The aim is to find, among 10 films with (100) faces, a crystal whose minimum direct gap is 2.2 eV to within 0.1 eV. Candidates were calculated one after another using PBE in VASP.

The following table lists the mean nearest-neighbour distance of each candidate, taken from earlier calculations.

```
candidate        crystal structure                     film  mean nearest-neighbour distance (Å)
ScAl2Ga3N6(100)                  –  10 Å, Sc at the surface                                 1.91
Al5SbAsP3(100)                   –   8 Å, Sb at the surface                                 2.38
Cd5TeSe4(100)                I-4m2                    4.5 Å                                 2.63
AlGa4Sb5(100)                 Imm2                    4.4 Å                                 2.64
LaTi2TaO8(100)               I-4m2                   10.6 Å                                 1.88
Pd2TeSe3(100)                 P2_1                    6.1 Å                                 2.43
Na2BiSbO4(100)                  C2                   11.8 Å                                 2.12
Mg2Zn3O5(100)                 C2/m                    3.4 Å                                 2.00
AlGa2P3(100)                Cmc2_1                    5.8 Å                                 2.35
MgZnO2(100)                 Pmn2_1                    5.0 Å                                 1.92
```

The selection is guided by earlier results for films with (100) faces: in these, a larger mean nearest-neighbour distance mostly goes with a smaller minimum direct gap.

The search begins with Cd5TeSe4(100), which gives 1.6 eV. The next candidate is AlGa2P3(100), selected for its smaller mean nearest-neighbour distance of 2.35 Å, since the previous value was too low. Its result is 1.5 eV. With AlGa2P3(100), the result departed from the target despite the rule of thumb. Other factors besides the mean nearest-neighbour distance evidently play a part, and the search goes on. To raise the result, a candidate with a smaller mean nearest-neighbour distance is needed. Mg2Zn3O5(100), at 2.00 Å, gives 1.9 eV. To raise the result, a candidate with a smaller mean nearest-neighbour distance is needed. LaTi2TaO8(100), at 1.88 Å, gives 2.8 eV. Linear estimate from the last two points: target at a mean nearest-neighbour distance of about 1.96 Å. Closest remaining candidate: MgZnO2(100), at 1.92 Å. Result: 2.2 eV. This is the crystal that was looked for, and the search concludes after five runs.